Determination of the pressure that yields a prescribed lattice parameter a in CoPd3Si3Ge (Pm)

Calculations with PET-MAD-S 1.6 in UPET are used to find the pressure for which CoPd3Si3Ge (Pm) attains a lattice parameter a of 5.483 Å, to within 0.005 Å. The settings considered here are restricted to 0, 2, 4 and 8 GPa.

An initial run is made at 8 GPa and results in 5.467 Å.

It is known that pressure usually shortens the lattice parameters. With the current value too low, the calculation was therefore repeated at 4 GPa, which yielded 5.493 Å.

Between the neighbouring settings 4 GPa and 8 GPa, the computed values pass the target of 5.483 Å, but neither is within the tolerance. The smallest deviation is found for 4 GPa, at 5.493 Å. Interpolating linearly between the two gives an estimate of about 5.5 GPa for the target.